At which share of Cd replaced by Zn does the lattice parameter b of Cd4Te2SeS (Pmm2) come to 8.85 Å, within 0.03 Å? I answered this with MACE-MPA-0 calculations in MACE. The available settings are 0, 25, 50, 75 and 100 %. No runs are possible between or beyond these values.

I started at 0 %, which gave 9.00 Å.

The first run, made at the limit of the available settings, produced a value that was too high. All remaining candidates therefore lay on one side of it, and of these I took 25 %, which gave 8.83 Å.

Since this lies within the tolerance, no further runs were needed. The search took two runs in total.